Our goal was a density of 5.28 g/cm³, within 0.01 g/cm³, for TaSi4C5 (P3m1). The question was which biaxial strain in the (0001) plane gave this, and we found out by calculation with PBEsol in VASP 6.6.1. We could only run calculations at -1.5, -0.75, 0, +0.75 and +1.5 %, so we limited the search to these settings.

We began with a run at −1.5 %, which gave 5.41 g/cm³. We were too high at this stage. Since stretching a crystal usually lowers its density, we moved to −0.75 %, on the side that should correct this. That run gave 5.34 g/cm³.

The last two runs defined a straight line, which met the target at about −0.11 %. We chose 0 % as the nearest setting, and it gave 5.28 g/cm³. Since this was close enough to the target of 5.28 g/cm³, no further runs were needed.